The search asks which of 14 crystals that contain germanium has a density of 5.62 g/cm³, within 0.20 g/cm³. The density is calculated with r2SCAN in GPAW, one candidate at a time.

Each candidate's mean atomic mass was already known, and these values are collected below.

<table>
<tr><th>candidate</th><th>mean atomic mass (u)</th></tr>
<tr><td>NiGe2 (Cmce)</td><td>67.98</td></tr>
<tr><td>Li2CdGe (P-6m2)</td><td>49.73</td></tr>
<tr><td>LaRhGe3 (I4mm)</td><td>91.94</td></tr>
<tr><td>MgGeN2 (R3m)</td><td>31.24</td></tr>
<tr><td>In2SiGeO7 (Cm)</td><td>40.21</td></tr>
<tr><td>Si4GeSnC4 (P3m1)</td><td>35.17</td></tr>
<tr><td>Si2GePbO8 (P3m1)</td><td>38.67</td></tr>
<tr><td>BaPtGe (P2_13)</td><td>135.01</td></tr>
<tr><td>GeSnS4 (I-4)</td><td>53.26</td></tr>
<tr><td>TaSiGe (Fdd2)</td><td>93.89</td></tr>
<tr><td>Ti2GeC (P6_3/mmc)</td><td>45.09</td></tr>
<tr><td>Ge2PbSe3 (P-3m1)</td><td>98.23</td></tr>
<tr><td>Pd4Si3Ge2 (Amm2)</td><td>72.80</td></tr>
<tr><td>Cu8Si3Ge (I4mm)</td><td>55.44</td></tr>
</table>

Among crystals that contain germanium, earlier results indicate that a higher mean atomic mass mostly goes with a higher density, so the search was steered by the mean atomic mass of each candidate.

The search starts with TaSiGe, whose density comes out at 10.08 g/cm³.

The result is too high. A crystal with a lower mean atomic mass is chosen next, namely MgGeN2, with 31.24 u, and the calculation gives 4.34 g/cm³.

A straight line through the last two results puts the target at a mean atomic mass of about 45.21 u. Of the candidates left, Ti2GeC comes closest, with 45.09 u, and gives 5.63 g/cm³.

This crystal is the one that was looked for, and the search stopped here.